### Biaxial strain in the (010) plane as a control on the volume per atom of SrTi2PbO6 (Pmm2)

The aim is to find the biaxial strain in the (010) plane at which SrTi2PbO6 (Pmm2) attains a volume per atom of 11.77 Å³, to within 0.02 Å³. Calculations with PBEsol in VASP 6.6.1 provide the answer. Only the settings -2.25, -1.5, -0.75 and 0 % enter the calculations, so the answer must come from among them.

A first run at 0 % returns 12.13 Å³. The current result is too high, and stretching a crystal usually gives it more volume. The next run therefore uses −0.75 % and yields 12.01 Å³. The two most recent runs define a straight line that meets the target at about −2.25 %. The run at −2.25 %, the nearest available setting, gives 11.77 Å³. The value now falls within the tolerance, which ends the search after three runs.